For ZrHfTi2O8 (P-1), the strain normal to the plane depends on biaxial strain in the (001) plane. The aim is a value of −0.93 %, within 0.20 %. The calculations are done with CHGNet 0.3.0 in the chgnet package. The settings at which a calculation may be performed are restricted to -2, -1, +1 and +2 %.

The first result is 1.94 %. It comes from the run at −2 %. So far the result was too high. It is known that a crystal that is stretched in a plane usually gets thinner across it. That pointed to −1 % as the next setting. The run gave 0.94 %. The last two runs give a straight line. That line hits the target at roughly +0.9 %. So the next run is at +1 %. It yields −0.94 %. The target is met within the tolerance. That ends the search after three runs.

Below is a summary of all runs. They follow the order in which they were carried out.

| strain (%) | normal strain (%) |
|---|---|
| −2 | 1.94 |
| −1 | 0.94 |
| 1 | −0.94 |